**Choosing the biaxial strain in the (100) plane that gives AlIn3As2P2 (Cm) a target mean nearest-neighbour distance**

In this exercise we ask at which biaxial strain in the (100) plane the mean nearest-neighbour distance of AlIn3As2P2 (Cm) reaches 2.502 Å, within 0.002 Å. We answer it with PBEsol calculations in GPAW 26.7.0. The available settings are limited to 0, +1.5, +3 and +4.5 %.

Our first try is at +4.5 %, and it comes out at 2.528 Å. The current value is too high, and stretching a crystal usually moves its atoms apart. Both together point to +3 % as the next setting. Running it gives 2.518 Å. Drawing a straight line through the last two points, we expect the target near +0.6 %. We run the closest setting, 0 %, and get 2.485 Å. Using a linear estimate through the last two points gives about +1.5 %. The nearest setting is +1.5 %, and there the value is 2.502 Å. This meets the target of 2.502 Å within the tolerance, which took four runs in all.